## Finding the strain along [001] under uniaxial stress that gives ScSnSe2I (I-4m2) the wanted volume per atom

For ScSnSe2I (I-4m2), I'm looking for the strain along [001] under uniaxial stress that gives a volume per atom of 34.31 Å³ ± 0.02 Å³, using PBE in VASP. The runs are limited to the following settings: 0, +1, +2 and +3 %.

Run 1 at 0 % comes out at 34.18 Å³.
Stretching a crystal usually gives it more volume. Given that the value is too low, +1 % is the sensible next setting, and it gives 34.31 Å³.
This one is inside the tolerance, and the search ends with two runs.